The task: find the biaxial strain in the (001) plane at which Ti3Sb (Pm-3n) has a volume per atom of 17.42 Å³, give or take 0.02 Å³. Each trial is a PET-OMat-S calculation run in UPET. The available settings are limited to -2.4, -1.6, -0.8 and 0 %.

Run one is at 0 % and yields 17.75 Å³. The value so far is too high. Since stretching a crystal usually gives it more volume, the next setting should be -0.8 %. It gives 17.60 Å³. A straight line through the last two runs reaches the target at about -1.76 %. The nearest available setting is -1.6 %, and it gives 17.43 Å³. That is within the tolerance of the target, so no further runs are needed.